## Finding the pressure that gives BN (P-6m2) the wanted band gap

We looked for the pressure at which the band gap of BN (P-6m2) comes to 4.278 eV, give or take 0.004 eV. All runs were done with rVV10 in the unnamed code. The available runs cover 0, 2, 4 and 8 GPa, and nothing in between or beyond.

Starting at 0 GPa, we get 4.292 eV. An extreme setting was tried first. The value there is too high. Only one direction is left open. Setting 2 GPa is run next. It yields 4.275 eV. That is within the tolerance, so the search stops here.